Target: a volume per atom of 13.75 Å³ for ZrHf2TiO8 (C222), with a tolerance of 0.02 Å³. The setting to vary is the biaxial strain in the (001) plane, and the calculations use PET-OMat-S+D3(BJ) in UPET. The settings available for the runs are 0, +1.5, +3 and +4.5 %, and no others.

The search opens with a run at 0 %, which gives 13.46 Å³.

The current value is too low. From physics, stretching a crystal usually gives it more volume. That points us to +3 %, and the run gives 13.76 Å³.

The result matches the target within the tolerance, so we stop here.